Using PBEsol in VASP 6.6.1, we look for the biaxial strain in the (001) plane that brings the volume per atom of Fe4Ni (Fmmm) to 10.978 Å³, with a tolerance of 0.030 Å³. The available settings are limited to -2, -1, 0, +1 and +2 %.

The first run, at 0 %, gives 10.831 Å³. Our current value is too low, and stretching a crystal usually gives it more volume. The search therefore moves to +1 %, which gives 10.961 Å³. The result falls within the tolerance, so the search is finished after two runs.